The search covered 13 crystals of space group R-3m that contain chlorine, and the aim was a volume per atom of 18.28 Å³, within 0.70 Å³. The volume per atom was obtained for each candidate in turn with PET-MAD-S 1.6 in UPET 0.3.1.

The mean atomic mass of each candidate was already known and is listed in the following table.

```
candidate    mean atomic mass (u)
Li5NCl2                      15.0
NaAgCl2                      50.4
K4TaAlCl12                   43.9
Ag2BrCl                      82.8
Ca2NCl                       32.4
Li4AgCl5                     31.3
K4TaGaCl12                   46.2
RbClF2                       39.7
Ag2ClF                       67.5
NaInCl4                      46.6
Tl2BrCl                     131.0
LiAgCl2                      46.4
Cs2SnBr3Cl3                  81.2
```

Previous results had indicated that, among crystals of space group R-3m that contain chlorine, a higher mean atomic mass usually meant a larger volume per atom, and candidates were chosen with this in view.

1. For K4TaAlCl12, the first candidate, the volume per atom was 27.54 Å³.
2. As the value was above the target, Li5NCl2 was calculated next, having a lower mean atomic mass, 15.0 u. It gave 13.60 Å³.
3. A straight line through the last two results put the target at a mean atomic mass of about 24.7 u. Of the candidates left, Li4AgCl5 came nearest, at 31.3 u, and it gave 17.79 Å³.

This result met the target of 18.28 Å³ within the tolerance, so the crystal sought had been identified after three runs.